The aim is to find the pressure at which the band gap of MoS2 (R3m) reaches 0.55 eV, within 0.01 eV. This is determined by calculations with LDA in ABINIT. The calculations used structures previously relaxed with PBE+D3(BJ). Runs can be performed at 0, 0.5, 1, 1.5 and 2 GPa, and at no other setting.

At 0 GPa, the first run yields 0.69 eV. The first run used the extreme setting at one end of the available range, and its value was already too high. Only settings on one side of it could therefore bring the value down, and the next run used 0.5 GPa, which gave 0.65 eV.

The result approached the target without reaching it. The next run, at 1.5 GPa, continues in that direction and gives 0.58 eV. A linear estimate based on the last two runs points to about 1.93 GPa, and the nearest available setting, 2 GPa, yields 0.55 eV. This lies within the tolerance of the target value, and the search ends here.